Here we search 11 films with (11-20) faces for one with an ionisation energy of 4.734 eV, accepting a deviation of 0.050 eV. The calculations, made one candidate at a time, use PBE in GPAW 26.7.0 with local orbitals. The crystal structures used here had previously been relaxed with PBEsol. Before we begin, it is helpful to see the band gap of each candidate. The values in the table come from earlier calculations.

```json
[
  {"candidate": "Al2GaP3(11-20)", "crystal structure": "P3m1", "film": "7.7 Å", "band gap (eV)": 1.35},
  {"candidate": "Na2BiSbS4(11-20)", "crystal structure": "–", "film": "8 Å, Sb at the surface", "band gap (eV)": 1.72},
  {"candidate": "ZnCdSe2(11-20)", "crystal structure": "P3m1", "film": "8.3 Å", "band gap (eV)": 1.86},
  {"candidate": "CdPbTe2(11-20)", "crystal structure": "R-3m", "film": "4.4 Å", "band gap (eV)": 1.10},
  {"candidate": "NaBiSeS(11-20)", "crystal structure": "R3m", "film": "8.2 Å", "band gap (eV)": 1.67},
  {"candidate": "NaBiS2(11-20)", "crystal structure": "–", "film": "8 Å, Bi at the surface", "band gap (eV)": 1.81},
  {"candidate": "LiTaO3(11-20)", "crystal structure": "R3c", "film": "7.7 Å", "band gap (eV)": 2.95},
  {"candidate": "SnPbSe2(11-20)", "crystal structure": "R-3m", "film": "8.5 Å", "band gap (eV)": 0.81},
  {"candidate": "GaAlN2(11-20)", "crystal structure": "P3m1", "film": "4.7 Å", "band gap (eV)": 1.62},
  {"candidate": "Si(11-20)", "crystal structure": "P6_3/mmc", "film": "15.3 Å, H-capped", "band gap (eV)": 1.01},
  {"candidate": "Ga2AsP(11-20)", "crystal structure": "R3m", "film": "7.8 Å", "band gap (eV)": 1.15}
]
```

Within films with (11-20) faces, earlier results show that the ionisation energy is mostly higher when the band gap is larger. This observation guides the choice that follows.

1. The first candidate is LiTaO3(11-20), with a calculated ionisation energy of 6.981 eV.
2. Since the value is too high, the next candidate should have a smaller band gap. We take Ga2AsP(11-20) (1.15 eV) and find 5.080 eV.
3. Assuming a straight line through the two most recent points, the target should correspond to a band gap of about 0.82 eV. We therefore calculate SnPbSe2(11-20), whose band gap of 0.81 eV is closest, and obtain 4.352 eV.
4. If we draw a straight line through the last two results, we expect the target near a band gap of 0.99 eV. The closest remaining crystal is Si(11-20) (1.01 eV), which yields 4.455 eV.
5. This is too low, so we next choose a crystal with a larger band gap: CdPbTe2(11-20), whose band gap is 1.10 eV. It gives 4.768 eV.

This crystal therefore meets the target of 4.734 eV, and the search is complete. It took five runs.